One at a time, 12 point defects in crystals that contain oxygen are calculated with PBEsol in the unnamed code until one gives a change in volume per atom of 2.69 % within 0.20 %.

For each candidate, the distance to the site's neighbours from earlier calculations is shown below.

| candidate | crystal structure | defect | mean distance to neighbours (Å) |
|---|---|---|---|
| K3TaO8 | I-42m | Ti-doped, cell of 48 atoms | 1.991 |
| LiNbO3 | R3c | 7.14% Cu | 2.402 |
| Al4SnO8 | C2/m | 8.33% Pb | 2.278 |
| Cu4O3 | I4_1/amd | 8.33% N | 1.859 |
| GaCuW2O8 | P2 | 3.12% N | 1.912 |
| LaYNb2O8 | C2 | Ti-doped, cell of 24 atoms | 1.862 |
| TiZnO3 | R-3 | 12.5% Cd | 2.246 |
| SrSiO3 | cubic perovskite | H-doped, cell of 40 atoms | 1.938 |
| IrO2 | Pa-3 | 12.5% Al | 1.943 |
| SnSiO4 | C222_1 | Bi-doped, cell of 24 atoms | 2.114 |
| ZnGeO3 | R3c | P-doped, cell of 40 atoms | 2.203 |
| LiTaO3 | R3c | Au-doped, cell of 70 atoms | 1.993 |

Guided by earlier results for point defects in crystals that contain oxygen, in which a larger distance to the site's neighbours mostly accompanies a larger change in volume per atom, the search picks candidates accordingly.

Starting with P-doped ZnGeO3 yields 4.44 %. Next is Bi-doped SnSiO4, whose distance to the site's neighbours of 2.114 Å is smaller. Its result is 2.75 %. The result matches the target of 2.69 %, so this crystal is the one sought.